Target volume per atom for CoSi (CsCl type): search over biaxial strain in the (111) plane

Using the unnamed code with PBE, we vary the biaxial strain in the (111) plane for CoSi (CsCl type) until its volume per atom comes to 10.81 Å³, within 0.02 Å³. The available runs cover 0, +1.2, +2.4 and +3.6 % and no other settings.

We start at +3.6 % and obtain 11.24 Å³. The current result is too high, and stretching a crystal usually gives it more volume. The search accordingly continues with +2.4 % and obtains 11.08 Å³. From the last two runs, a linear estimate gives +0.4 %. At 0 %, the closest available setting, the result is 10.81 Å³. This is within the tolerance, so the search stops here.